Search for a target minimum direct gap among crystals that contain nitrogen

We search 13 crystals that contain nitrogen for a minimum direct gap of 1.027 eV, allowing a tolerance of 0.100 eV. Each candidate is treated individually with VASP at the r2SCAN+D3(BJ) level.

The following table gives the volume per atom of the candidates, taken from previous calculations.

```
candidate  structure  volume per atom (Å³)
AlB3As2N2       Imm2                  15.0
AlB3N4         P-6m2                  10.7
InBAsN         P-6m2                  18.5
AgNO2           Imm2                  12.9
B2PN          Pmc2_1                   8.6
LiC2N3          Cmcm                  10.8
MgSiN2         I-42d                  10.4
Al4PN3         P-6m2                  18.0
GaB3As2N2       Imm2                  15.5
InBN2           Pmm2                  13.5
AlBPN          P-6m2                  15.5
H4CSN2          Pnma                  10.3
Si3N4          Fd-3m                   8.2
```

Within crystals that contain nitrogen, a larger volume per atom has mostly been found together with a smaller minimum direct gap in previous results, and this observation informs which candidate is examined next.

Calculation of the minimum direct gap of LiC2N3, the first candidate, gives 4.480 eV. This result is too high, so a crystal with a larger volume per atom is chosen next: InBAsN, with a volume per atom of 18.5 Å³. It gives 0.981 eV. Accordingly, this is the crystal in question, and the search ends here.